# Determining the strain along [001] under uniaxial stress that yields a target mean nearest-neighbour distance in TaNb4Ru5 (P2/m)

Calculations with r2SCAN in VASP are used to find the strain along [001] under uniaxial stress at which the mean nearest-neighbour distance of TaNb4Ru5 (P2/m) matches 2.642 Å, with a tolerance of 0.001 Å. Runs were possible at 0, +0.8, +1.6 and +2.4 % only, and the discussion below is confined to these settings.

The search begins at +0.8 %, where the result is 2.645 Å. At 0 %, the calculation gives 2.642 Å. This setting was selected because the preceding value was too high and because stretching a crystal usually moves its atoms apart. The deviation from the target is within the tolerance. The search is accordingly complete after two runs.